# Selecting from crystals with the Heusler structure by volume per atom

The question here is which of 10 crystals with the Heusler structure has a volume per atom of 16.2 Å³, within 0.2 Å³. The volume per atom was calculated with PBEsol in GPAW 26.7.0, for one candidate at a time. The table below lists the mean atomic mass of each candidate, which is already known.

| candidate | mean atomic mass (u) |
|---|---|
| LuTiRu2 | 106.2 |
| LiCdPd2 | 83.0 |
| Ta2HgMo | 164.6 |
| Li2AgGe | 48.6 |
| Sc2ZnAl | 45.6 |
| AlNiCu2 | 53.2 |
| MnRu2Si | 71.3 |
| CdRh2Sn | 109.2 |
| Lu2MgGa | 111.0 |
| AgPd2Sn | 109.9 |

The choice is guided by earlier results for crystals with the Heusler structure: those with a higher mean atomic mass mostly also have a larger volume per atom. The search begins with MnRu2Si. Its volume per atom is 12.6 Å³. This is below the target, so we turned to Lu2MgGa, whose mean atomic mass of 111.0 u is higher. Its result is 21.9 Å³. A linear estimate from the last two results places the target near a mean atomic mass of 86.7 u. The closest remaining candidate is LiCdPd2, at 83.0 u, which gives 15.1 Å³. The result falls short of the target, which points to a crystal with a higher mean atomic mass. For LuTiRu2, with 106.2 u, the value is 15.8 Å³. A straight line through the last two results puts the target at a mean atomic mass of about 119.5 u. Of the candidates left, AgPd2Sn comes nearest (109.9 u), and it gives 16.3 Å³. With this result, the crystal is identified after five runs.